This search goes through 9 crystals that contain zinc to find one with a band gap of 0.620 eV, within 0.070 eV. The band gap is calculated with PBEsol+D3 in GPAW 26.7.0, one candidate at a time. For the geometry, the structures were taken as relaxed earlier with PBE.

To guide the choice, the table below gives the known mean atomic mass for every candidate.

| candidate | mean atomic mass (u) |
|---|---|
| MgZn3O4 (Amm2) | 35.6 |
| MgZn3S4 (Pmm2) | 43.6 |
| Zn2PbBi (Pm) | 136.7 |
| MgZnO2 (Cmmm) | 30.4 |
| BaZnPF (P4/nmm) | 63.2 |
| MgZn3Si2Ge2N8 (P1) | 33.4 |
| MgZn7S8 (P3m1) | 46.2 |
| MgZn2O3 (Cmc2_1) | 33.8 |
| Zn3CdTe2Se2 (P-4m2) | 90.2 |

What do earlier results for crystals that contain zinc tell us? Mostly, a higher mean atomic mass goes together with a smaller band gap, and we will let this guide the choice.

1. As a first try, Zn2PbBi gives 0.000 eV.
2. That falls short, so the next candidate is Zn3CdTe2Se2, with a lower mean atomic mass of 90.2 u. Its result is 0.626 eV.

This crystal matches the target, which ends the search after two runs.